# Search for a target volume per atom among crystals that contain oxygen

Which of 12 crystals that contain oxygen has a volume per atom of 13.21 Å³, within 0.20 Å³? To answer this, the volume per atom is computed for each candidate in turn, with SevenNet-0 in SevenNet. The table below lists each candidate together with its mean atomic mass, which is already known.

| candidate | structure | mean atomic mass (u) |
|---|---|---|
| KAg2AsO4 | I-42m | 49 |
| Li6TaNb2O6 | P-31m | 34 |
| TaVCdO6 | Cm | 49 |
| InSnBrO3 | Pmmm | 60 |
| NdAgO2 | I4_1/amd | 71 |
| CaFePb2O4 | Pmmm | 72 |
| ZrTi2NbO8 | I-4m2 | 34 |
| Mg2SiSnO6 | R3 | 29 |
| Ba2InReO6 | Fm-3m | 67 |
| LaTiO3 | P3m1 | 47 |
| Ba2ZrTiO6 | P4mm | 51 |
| Sr2HfTiO6 | Amm2 | 50 |

Earlier results for crystals that contain oxygen show that a higher mean atomic mass mostly goes with a larger volume per atom. This tendency guided the choice of candidates.

For the first candidate, ZrTi2NbO8, the volume per atom comes out as 12.37 Å³.

Since the result is too low, LaTiO3 is chosen next for its higher mean atomic mass of 47 u. Its calculated value is 13.27 Å³.

As the result lies within the tolerance, the search ended with this crystal.